Among 12 crystals that contain hydrogen, one with a formation energy of -2.4754 eV/atom (within 0.1000 eV/atom) is sought. Candidates are calculated one after the other with r2SCAN+D3(BJ) in GPAW.

The following table lists the previously calculated volume per atom of each candidate.

```
candidate   structure  volume per atom (Å³)
MgH2O2          P-3m1                 7.827
Na4H3F          Pm-3m                12.890
CsMgBiH6         P3m1                19.149
ScHO2            R-3m                 9.931
KMgBiH6          P3m1                15.266
ScHO2          P2_1/m                 8.890
ScHO2            Pnma                 9.764
Rb2CaH2Cl2     P4/mmm                27.892
Ca2H2BrCl        P4mm                17.662
ScHO2        P6_3/mmc                 9.933
CaAg2H2Cl2     P4/mmm                20.392
Na4HF3          Pm-3m                12.251
```

Among crystals that contain hydrogen, volume per atom and formation energy mostly rise together according to earlier results. This trend was used to pick the next candidate.

For CaAg2H2Cl2, taken as the first candidate, -0.4623 eV/atom is obtained.

As the result is above the target, ScHO2 (Pnma) was chosen next for its smaller volume per atom (9.764 Å³). This gives -2.8562 eV/atom.

Taking the last two results as a straight line, the target corresponds to a volume per atom of roughly 11.455 Å³. Na4HF3 (12.251 Å³) is the nearest remaining candidate, and -2.3148 eV/atom is obtained for it.

This is too high, so a crystal with a smaller volume per atom is taken next: ScHO2 (P6_3/mmc), with a volume per atom of 9.933 Å³. It gives -2.7848 eV/atom.

The search is concluded without a match. Based on the results so far and the selection rule used, the sought crystal should have a volume per atom between 9.933 Å³ and 12.251 Å³, but none of the untried candidates falls in that range. The closest result, -2.3148 eV/atom, was obtained for Na4HF3.